The aim is to find the biaxial strain in the (100) plane at which the volume per atom of GeBiSbTe4 (Cm) reaches 32.5 Å³, within 0.1 Å³. Calculations with rev-vdW-DF2 in Quantum ESPRESSO 7.5 are used to answer this. At settings other than -3.6, -2.4, -1.2 and 0 %, no runs could be done.

The search begins at -3.6 %, and the result there is 31.0 Å³. Up to this point the value was too low. It is known that stretching a crystal usually gives it more volume, so the search moved to -1.2 % and obtained 32.0 Å³. A linear estimate based on the last two runs points to about 0.0 %. We therefore run at 0 %, the closest available setting, and obtain 32.5 Å³. The result lies close enough to 32.5 Å³ to count as a match, and the search stopped here.